### Finding the pressure that gives LaAlO3 (R-3c) a chosen lattice parameter c

Our task is to find the pressure that brings the lattice parameter c of LaAlO3 (R-3c) to 12.91 Å, within 0.01 Å. Each trial is a calculation with SCAN, run in VASP 6.6.1. The choice is restricted. Runs are possible at 0, 3, 6, 9 and 12 GPa, and not at values in between.

The first run, at 3 GPa, gives 13.02 Å. Here the result is too high. Since pressure usually shortens the lattice parameters, we can tell where to look rather than guess. The next run uses 9 GPa, and it yields 12.91 Å. The result lies within the tolerance, so no further runs are needed.